# Selection from crystals that contain silicon by Grüneisen parameter

Sought is the crystal among 13 crystals that contain silicon with a Grüneisen parameter of 1.67, within 0.06. The Grüneisen parameter is calculated one candidate at a time with PET-OMAD-S in UPET.

The formation energy of each candidate is known from earlier calculations and is listed below.

```
candidate            formation energy (eV/atom)
SiGe2 (I4_1/amd)                           0.01
NaAlSi (P4/nmm)                           -0.09
BaSr2Al3Si3H3 (R3)                        -0.47
LaIrSi3 (I4mm)                            -0.89
VWSi4 (P4/mmm)                            -0.49
SrSi2 (I4_1/amd)                          -0.43
SiGe (P-3m1)                               0.02
ZnCu2SiSe4 (I-42m)                        -0.39
Ba3Al3Si2GeH3 (R3)                        -0.50
Li4Al4SiGe3 (P-43m)                       -0.27
SiSn (zinc blende)                         0.14
NaInSi (P4/nmm)                            0.05
TaSi2 (I4/mmm)                            -0.49
```

For crystals that contain silicon, earlier calculations indicate that the Grüneisen parameter is mostly smaller where the formation energy is higher. Candidates are selected with this in mind. The search starts with BaSr2Al3Si3H3, for which 1.31 is obtained. Since the value is too low, VWSi4 is calculated next for its lower formation energy of -0.49 eV/atom. The result is 1.64. The crystal sought is thus identified after two runs.